# The biaxial strain in the (001) plane at which FeIrP (Amm2) reaches a given mean nearest-neighbour distance

We seek the biaxial strain in the (001) plane at which FeIrP (Amm2) has a mean nearest-neighbour distance of 2.2507 Å, to within 0.0007 Å, and determine it with PBE calculations in VASP. We are restricted to the settings -3, -2, -1 and 0 %, since these are the only ones for which calculations can be run.

The first run, at 0 %, gives 2.2584 Å. The value so far is too high. Since stretching a crystal usually moves its atoms apart, the next setting lies on the side that corrects this, and it is -1 %. It gives 2.2556 Å. A straight line through the last two runs reaches the target at about -2.7 %. The nearest setting available is -3 %, which gives 2.2451 Å. The last two runs, joined by a straight line, point to roughly -1.9 %. At -2 %, the nearest available setting, the result is 2.2503 Å. This lies within the tolerance of the target, so the search ends after four runs.